Here we search 16 crystals that contain indium for one with a maximum zone-centre phonon frequency without LO shift of 357.5 cm⁻¹, accepting a deviation of 30.0 cm⁻¹. The calculations, made one candidate at a time, use PBEsol in the unnamed plane-wave code.

The following table gives the volume per atom for every candidate. These values were obtained in earlier calculations.

| candidate | volume per atom (Å³) |
|---|---|
| InCoAu2Sn2 (Immm) | 19.238 |
| NaIn2TlC2 (P-6m2) | 19.764 |
| GaIn3Sb4 (Cm) | 33.054 |
| Al2InP3 (P3m1) | 22.008 |
| InBAsP (Pmm2) | 18.699 |
| YSc2In2N5 (Imm2) | 12.350 |
| Al5InP6 (C222) | 21.181 |
| InPd7 (Fm-3m) | 15.049 |
| LiIn2BiSe2 (I-4m2) | 29.392 |
| ScAlIn4N6 (P3m1) | 14.410 |
| Zr2TiIn (P4/mmm) | 20.645 |
| AlInO3 (R32) | 10.575 |
| Al2GaInO6 (P-6m2) | 10.882 |
| Al11InO17 (P6_3/mmc) | 10.757 |
| ZnIn2Ni (P-3m1) | 18.757 |
| V2InN (P6_3/mmc) | 12.785 |

For crystals that contain indium, earlier results suggest a simple rule: where the volume per atom is larger, the maximum zone-centre phonon frequency without LO shift is mostly lower. We let this rule guide the search.

Our starting candidate is NaIn2TlC2, whose maximum zone-centre phonon frequency without LO shift is found to be 513.9 cm⁻¹.

This is too high, so we next choose a crystal with a larger volume per atom: Al2InP3, whose volume per atom is 22.008 Å³. It gives 436.9 cm⁻¹.

The result exceeds the target. Following the rule of thumb, we move to a larger volume per atom and calculate LiIn2BiSe2, whose volume per atom is 29.392 Å³. The result is 350.4 cm⁻¹.

This is the crystal we were looking for, and the search ends here after three runs.